### Selection among crystals of space group P3m1 that contain selenium by band gap

The aim is to identify, among 10 crystals of space group P3m1 that contain selenium, a crystal whose band gap is 0.871 eV within 0.040 eV. Candidates are calculated sequentially with PBEsol, using GPAW. Geometries were taken from a prior relaxation with PBE.

The table below gives the known mean atomic mass of every candidate.

```
candidate    mean atomic mass (u)
Mg2Cd2HgSe5                 86.89
ZnCdHgSe3                  102.55
MgPbSe2                     97.36
AuSbSe2                    119.17
InSbSe2                     98.63
MgZnSe2                     61.91
Be3Cd3Se5S                  65.93
CuSbSe2                     85.81
AgSbSe2                     96.89
Cd2Hg2SeS3                 100.14
```

Earlier results for crystals of space group P3m1 that contain selenium show that those with a higher mean atomic mass mostly have a smaller band gap. This guides the choice of candidates. ZnCdHgSe3 is calculated first. Its band gap is 0.000 eV. With the value too low, the next choice is CuSbSe2, whose mean atomic mass of 85.81 u is lower. The calculation gives 0.000 eV. This is below the target, so a crystal with a lower mean atomic mass is taken next: MgZnSe2, with a mean atomic mass of 61.91 u. It gives 1.467 eV. Joining the two latest results by a straight line gives a mean atomic mass of roughly 71.62 u for the target. Among those left, Be3Cd3Se5S, with 65.93 u, lies nearest. Its result is 0.843 eV. The result agrees with the target of 0.871 eV within the tolerance, and this crystal is therefore the one that was sought.